Tuning the band gap of Sr2ZrSnO6 (I4/m) by strain along [001] under uniaxial stress

At which strain along [001] under uniaxial stress does the band gap of Sr2ZrSnO6 (I4/m) reach 4.09 eV, within 0.01 eV? Calculations with LDA in GPAW answer the question. Structural relaxation was done beforehand with PBEsol, a different method from that of the calculations themselves. Calculations are available only at -1.6, -0.8, 0, +0.8 and +1.6 %.

A first run at 0 % yields 4.04 eV.

The value is too low, and a single run does not tell which direction to take, so a second run follows at -1.6 %, giving 4.13 eV.

A straight line through the last two runs reaches the target at about -0.89 %. The nearest available setting is -0.8 %, which gives 4.09 eV.

The target is reached within the tolerance, and the search finishes here.